I ran PBEsol in GPAW to find the biaxial strain in the (110) plane at which CdCu2SnTe4 (I-42m) reaches a volume per atom of 29.699 Å³. The tolerance was 0.080 Å³. The settings available to me are -2.4, -1.2, 0, +1.2 and +2.4 %, and nothing in between.

I started at 0 %. That gives 29.332 Å³. The current value is too low. The relevant fact here is that stretching a crystal usually gives it more volume. Following it, the next setting is +1.2 %. That run gives 29.730 Å³. This one is within the tolerance. The search is finished.